Goal for W4TeSe7 (Pm): find the biaxial strain in the (001) plane that gives an in-plane stress of -4.0 GPa, to within 0.4 GPa. Runs are done in VASP at the PBE+D3(BJ) level. We can set up runs at -1.6, -0.8, +0.8 and +1.6 % and at no other setting.

At +1.6 % the result is 3.3 GPa. Current value too high. As more stretching needs more tensile stress, -0.8 % is the setting to try now. It gives -1.8 GPa. On a linear estimate the target lies at about -1.84 %. The closest setting that can be run is -1.6 %: -3.8 GPa. Target reached, and the search ends after three runs.